Which of the sheets that contain tellurium has the wanted electron affinity

Here the target is an electron affinity of 3.57 eV, within 0.04 eV. There are 9 sheets that contain tellurium to choose from. We work through them one at a time with HSE06 in VASP. The calculations used structures already relaxed with a different method, r2SCAN+rVV10. Below is the band gap for each candidate. These values come from earlier calculations.

| candidate | form | band gap (eV) |
|---|---|---|
| GeBi2Te4 | 2 layers | 1.098 |
| SnSb2Te4 | 2 layers | 0.650 |
| Ge4TeSe3 | single layer | 1.594 |
| WTe2 | 3 layers | 1.381 |
| Bi4Sb2Te8S | 2 layers | 0.873 |
| SnBiSbTe4 | 2 layers | 0.726 |
| PbSb2Te4 | single layer | 1.127 |
| Ge2TeSe | single layer | 1.266 |
| PbBi2Te4 | single layer | 1.443 |

We use a rule from earlier results for sheets that contain tellurium. A larger band gap usually comes with a smaller electron affinity. This guides the choice.

The first candidate is PbSb2Te4. Its electron affinity comes out at 4.23 eV.

That is too high. So we pick a crystal with a larger band gap: Ge4TeSe3, whose band gap is 1.594 eV. It gives 3.14 eV.

A straight line through the last two results puts the target at a band gap of about 1.410 eV. Of the candidates left, WTe2 comes nearest, at 1.381 eV, and it gave 3.56 eV.

The search ends here. This crystal is the one.